### Which crystal to pick among crystals of space group C222 for a target band gap

We looked for a crystal among 12 crystals of space group C222 whose band gap is 4.58 eV, within 0.20 eV, calculating one candidate at a time using LDA in Quantum ESPRESSO 7.5. Structures were relaxed with PBEsol first, and the properties were then calculated on those fixed structures with a different method. The mean atomic mass of every candidate is already known and is listed below.

| candidate | mean atomic mass (u) |
|---|---|
| GeC2O6 | 21.4 |
| ZrNi3Si8 | 41.0 |
| WMo2Si6 | 60.5 |
| TiSi2O6 | 22.2 |
| HfTi3O8 | 37.5 |
| B6SbAsP4 | 32.1 |
| Ti2GeO6 | 29.4 |
| ZrHf3Si8 | 70.9 |
| HfSi2O6 | 36.7 |
| Zr2GeO6 | 39.0 |
| In8CdAu | 122.8 |
| Si2GeO6 | 25.0 |

Earlier data on crystals of space group C222 point the way here. Those with a higher mean atomic mass mostly show a smaller band gap. A first calculation for HfSi2O6 yields a band gap of 4.79 eV. Too high, so we looked for a higher mean atomic mass. The choice is Zr2GeO6, whose mean atomic mass is 39.0 u, and the result is 4.39 eV. That settles it. This crystal is the one looked for, after two runs in total.